## Density of CoB (Pnma) and the biaxial strain in the (001) plane required for a given value

Which biaxial strain in the (001) plane gives CoB (Pnma) a density of 7.91 g/cm³, to a tolerance of 0.02 g/cm³? Runs with LDA in VASP 6.6.1 settle the question. Runs can be performed only at -1.6, -0.8, 0, +0.8 and +1.6 %.

The first calculation, at 0 %, yields 7.86 g/cm³. The value so far is too low. Since stretching a crystal usually lowers its density, the next setting is -0.8 %, which gives 7.94 g/cm³. Settings -0.8 % and 0 %, which are neighbours, give results either side of 7.91 g/cm³, and neither lies within the tolerance, so no setting is found. The closest result is that of -0.8 %, namely 7.94 g/cm³. A straight-line estimate puts the target at about -0.50 %.